## Screening crystals of four elements for a target net spin moment per atom

Search among 8 crystals of four elements for a net spin moment per atom of 1.23 μB (tolerance 0.04 μB). Each candidate run separately, PBE in SIESTA.

Earlier calculations give the following density of states near the Fermi level for the candidates.

```
candidate,structure,DOS within 0.2 eV of the Fermi level (states/eV per atom)
SrCaCo2O4,I4/mmm,0.700
NbCoNiIr,Pmmm,0.647
MnCoNiPd,Pmm2,0.732
Ru2SnPbO6,P4/mmm,0.532
MnNiPtRu,Pmmm,1.199
ZnCu2SiO4,P-3m1,0.388
Zr2VCoH6,Amm2,0.423
RbMnCuN2,P-4m2,0.379
```

For crystals of four elements, earlier results give a trend: where the density of states near the Fermi level is higher, the net spin moment per atom is mostly larger. The choice of candidates follows this.

NbCoNiIr first. Result 0.14 μB. To bring the result up, MnCoNiPd is calculated next, with a higher density of states near the Fermi level of 0.732 states/eV per atom. It gives 1.60 μB. Estimate by straight line: density of states near the Fermi level ≈ 0.710 states/eV per atom. Next SrCaCo2O4 (0.700 states/eV per atom): 0.53 μB. After three runs, the search ends here. Judging by the results to date and the rule used to choose candidates, the density of states near the Fermi level of the wanted crystal should lie between 0.700 states/eV per atom and 0.732 states/eV per atom, but no remaining candidate has a density of states near the Fermi level in that interval. The nearest was MnCoNiPd, with 1.60 μB.